At which biaxial strain in the (010) plane does the volume per atom of HfNb3N4 (Pmm2) come to 10.414 Å³, to within 0.020 Å³? Calculations with PBEsol in VASP 6.6.1 are used to answer this. Calculations are available only at the following settings: -1.5, -0.75, 0, +0.75 and +1.5 %.

The initial setting is 0 %, and the corresponding result is 10.634 Å³. So far the result is too high. It is known that stretching a crystal usually gives it more volume. The search therefore moves to -1.5 %, which yields 10.405 Å³. This lies within the tolerance around the target of 10.414 Å³, and the search ends after two runs.